### Setting the band gap of Cs2TiCl6 (Fm-3m) by pressure

The goal is the pressure at which Cs2TiCl6 (Fm-3m) has a band gap of 2.361 eV, to within 0.007 eV. Each run uses TPSS in Quantum ESPRESSO 7.5. Before these calculations, each structure was relaxed with r2SCAN. Runs are possible only at 0, 2, 4 and 6 GPa.

The first setting tried is 0 GPa. It yields 2.468 eV. The value from the first run is too high. That run used an extreme setting, so every remaining setting lies on one side. We try 4 GPa next and get 2.365 eV. That is within the tolerance, so no further run is needed. Total: two runs.